The task: find the strain along [0001] under uniaxial stress at which BaPbSO (R3m) has a density of 6.263 g/cm³, give or take 0.007 g/cm³. Calculations with RPBE, run in SIESTA, will answer it. You cannot pick any value you like here. Runs are possible at -2, -1, 0, +1 and +2 %, and at no other settings.

Starting at -1 %, the result is 6.296 g/cm³.

So far the value is too high. Since stretching a crystal usually lowers its density, the next setting should lie on the side this points to, so we try 0 %. It gives 6.262 g/cm³. This result is close enough to the target of 6.263 g/cm³, and the search stops here after two runs.